We seek the share of Se replaced by Te at which the lattice parameter a of InAgSe2 (R-3m) reaches 7.26 Å within 0.02 Å, using calculations with PET-OMAD-S in UPET 0.3.1. Calculations are available only at 0, 16.7, 50, 83.3 and 100 %.

At 16.7 %, the first run yields 6.89 Å. The result is below the target. To find the direction, a second run is made at 83.3 %, which gives 7.20 Å.

From a straight line through the last two results, the target lies at about 96 %. We run at 100 %, the nearest setting available, and obtain 7.27 Å. This meets the target within tolerance, which ends the search.